Calculations with PET-MAD-S 1.6, run in UPET, are used to find the pressure at which Sr2ZnMoO6 (Fm-3m) has a maximum zone-centre phonon frequency without LO shift of 841.66 cm⁻¹ to within 3.00 cm⁻¹. Calculations are restricted to 0, 2.5, 5 and 7.5 GPa, with no values in between.

A first run at 0 GPa yields 833.44 cm⁻¹.
Too low at the first, end-of-range setting. That leaves settings on one side only. The next, 5 GPa, gives 860.88 cm⁻¹.
From the last two runs, a linear estimate places the target at roughly 1.5 GPa. The run at 2.5 GPa, the nearest setting, yields 847.41 cm⁻¹.
Between 0 GPa and 2.5 GPa the result crosses 841.66 cm⁻¹, but no available setting gets close enough. The nearer of the two is 2.5 GPa (847.41 cm⁻¹). A straight-line estimate places the target at about 1.5 GPa.